Calculations with PBE in GPAW were used to locate the share of Lu replaced by Ti at which the volume per atom of LuH2 (fluorite) came to 9.5 Å³, within 0.2 Å³. Only the settings 0, 25, 50, 75 and 100 % were available for the calculations.

The first run, at 100 %, gave 7.2 Å³. Since the opening run at an outermost setting fell short of the target, the search continued on the one remaining side, with 50 %, which yielded 8.8 Å³. A linear estimate from the last two runs placed the target near 28 %. The run at 25 %, the closest available setting, yielded 9.6 Å³. This met the target of 9.5 Å³ within the tolerance, completing the search after three runs.

For reference, the complete set of runs is tabulated below in the order of execution.

```
share replaced (%)  volume per atom (Å³)
100                                  7.2
50                                   8.8
25                                   9.6
```